The question addressed here is which biaxial strain in the (10-10) plane gives AlGaSbAs (R3m) a volume per atom of 26.44 Å³, to within 0.07 Å³. Runs are carried out with PBEsol in GPAW 26.7.0. It should be borne in mind that the workflow permits runs at -2, -1, 0, +1 and +2 % alone.

The first run, at 0 %, gives 25.76 Å³. It is known that stretching a crystal usually gives it more volume. With the present value too low, the search therefore moves to +1 %, which returns 26.11 Å³. Fitting a straight line to the last two results puts the target at roughly +1.9 %. The closest setting that can be used is +2 %, and it gives 26.47 Å³. With this the target of 26.44 Å³ is met to within tolerance, and no further runs are needed.

For reference, the runs are summarised below in the sequence in which they were made.

```
strain (%)	volume per atom (Å³)
0	25.76
1	26.11
2	26.47
```